# A screen of crystals that contain silver by density

The runs below search 12 crystals that contain silver for one whose density is 5.0 g/cm³, allowing 0.2 g/cm³ either way. Each run covers one candidate and uses PBE in VASP 6.6.1.

Below, the candidates are listed with their mean atomic mass, which did not need to be calculated for the search.

```
candidate             mean atomic mass (u)
Ag2Hg3BrCl4 (R3m)                      104
Ag3Au (Cmmm)                           130
Rb2InAgCl6 (Fm-3m)                      61
LiAgS (half-Heusler)                    49
Ga2Fe3Co3Ag2 (P4mm)                     70
In2Ag3Bi2 (C2/m)                       139
InNi3AgBi (P-6m2)                      101
LiMgAg2 (P4/mmm)                        62
AgO2 (Fd-3m)                            47
Ni3CuAg3AuSn4 (P2/m)                   103
In3Ag5O4 (Pm)                           79
LiAgF2 (P6_3/mmc)                       38
```

Among crystals that contain silver, earlier results suggest that a higher mean atomic mass mostly goes with a higher density. The search uses this to choose the next candidate.

The search begins with Ag3Au, which gives 12.1 g/cm³.

The last result is too high, so a crystal with a lower mean atomic mass is next: AgO2, whose mean atomic mass is 47 u. It gives 4.9 g/cm³.

The search stops here, since this crystal is the one that was looked for.